### The elastic constant C11 of crystals of space group P-4m2 and the choice of a candidate

Calculations with WC in SIESTA are made for one candidate after another, to find which of 11 crystals of space group P-4m2 has an elastic constant C11 of 68 GPa within 4 GPa. Earlier calculations give the formation energy of each candidate, listed below.

```
candidate,formation energy (eV/atom)
TlCuTe2,0.0142
Ga3CuP2Te2,-0.2371
LiAgSnSb2,-0.1008
AlInSbP,-0.1815
Ga3CuP2Se2,-0.3944
MgCdO2,-1.8702
ZnCdO2,-1.2812
TlCuS2,-0.2453
MgZnCd2O4,-1.5758
LiHgSnSb2,-0.1041
In4Sb3P,-0.0681
```

For crystals of space group P-4m2, previous results indicate that the elastic constant C11 is mostly lower where the formation energy is higher. Candidates are chosen accordingly.

1. Starting with MgCdO2, the result is 159 GPa.
2. As the value is above the target, Ga3CuP2Se2 is tried next, having a higher formation energy (−0.3944 eV/atom). It yields 132 GPa.
3. The value lies above the target. The next candidate has a higher formation energy: TlCuTe2, at 0.0142 eV/atom, which gives 66 GPa.

The crystal therefore meets the requirement, and the search stops after three runs.